**Search among crystals of space group R32 for a target effective electron mass**

A crystal with an effective electron mass of 0.345 mₑ, to within 0.030 mₑ, is to be found among 14 crystals of space group R32. Each candidate is calculated in turn with PBEsol in the unnamed code.

Earlier calculations provide the minimum direct gap of every candidate. The values are shown below.

```
candidate  minimum direct gap (eV)
LaAl2AsO6                      1.2
YAl2BO6                        3.6
SrSc2SnO6                      1.4
SrSc2HfO6                      2.9
YAlO3                          4.3
LaLuIn2O6                      2.7
ZnSnO3                         1.3
BaTiAl2O6                      1.7
SrHfAl2O6                      3.8
BaHfAl2O6                      3.2
BaZrAl2O6                      3.1
SrSc2ZrO6                      3.1
KLiTa2O6                       2.6
MgAl2SnO6                      1.6
```

Among crystals of space group R32, a larger minimum direct gap has mostly been found together with a larger effective electron mass in earlier results, and the selection was guided accordingly.

The search begins with BaZrAl2O6, which gives 1.305 mₑ. The last value lies above the target. Moving to a smaller minimum direct gap, LaAl2AsO6 (1.2 eV) is calculated, and 0.331 mₑ is obtained. The target 0.345 mₑ is thereby met, so this crystal was taken as the one looked for.